Tuning the volume per atom of ZnS (zinc blende) by biaxial strain in the (110) plane

We search for the biaxial strain in the (110) plane at which the volume per atom of ZnS (zinc blende) reaches 20.03 Å³ within 0.04 Å³, computing each run with PET-OMat-S in UPET 0.3.1. The setup permits runs at -1.5, -0.75, 0, +0.75 and +1.5 %. No intermediate or further settings enter the calculation.

We begin with a run at 0 %. It gives 20.20 Å³.

So far the value is too high. We know that stretching a crystal usually gives it more volume. The next run therefore uses -1.5 % and returns 19.82 Å³.

The last two runs define a line that meets the target at roughly -0.67 %. We take the nearest setting, -0.75 %, and get 20.01 Å³.

That meets the tolerance, so no further run is needed.

The table that follows gives the complete list of runs, ordered as we perform them.

| strain (%) | volume per atom (Å³) |
|---|---|
| 0 | 20.20 |
| -1.5 | 19.82 |
| -0.75 | 20.01 |